Goal: find among 10 crystals with the zinc-blende structure one with a minimum direct gap of 2.1 eV within 0.1 eV. Candidates are calculated one after another using HSEsol in VASP. Structures come from an earlier relaxation with r2SCAN. The mean atomic mass is already known for every candidate:

```
candidate  mean atomic mass (u)
AlAs                       51.0
CdSe                       95.7
AlP                        29.0
SiC                        20.0
GaP                        50.3
BP                         20.9
SiSn                       73.4
GeC                        42.3
InP                        72.9
ZnSe                       72.2
```

Among crystals with the zinc-blende structure, a higher mean atomic mass mostly goes with a smaller minimum direct gap. This is known from earlier results. The search uses it to pick candidates.

The search starts with InP, which gives 1.3 eV.

That is too low. Next comes a crystal with a lower mean atomic mass: AlAs, at 51.0 u. It gives 2.8 eV.

The result is above the target. ZnSe has a higher mean atomic mass (72.2 u) and is tried next. It gives 2.3 eV.

End of search. The mean atomic mass of the wanted crystal should be between 72.2 u and 72.9 u. That estimate rests on the results and on the search rule. No untried candidate falls in this range. The closest result came from ZnSe: 2.3 eV. Total: three runs.